**Finding the share of Sn replaced by Pb that gives Si3Ge2Sn3C4 (Cm) the wanted lattice parameter b**

We want to find the share of Sn replaced by Pb at which Si3Ge2Sn3C4 (Cm) has a lattice parameter b of 10.18 Å, give or take 0.03 Å. To find it, we run r2SCAN in VASP 6.6.1. Runs exist for 0, 33.3, 66.7 and 100 %. Those are the only settings we can pick from.

So first we try 66.7 %. That gives 10.27 Å. The result is too high. To find out which direction helps, we make a second run at 100 %, which comes out at 10.19 Å. So the result falls within the tolerance, and the search is finished after two runs.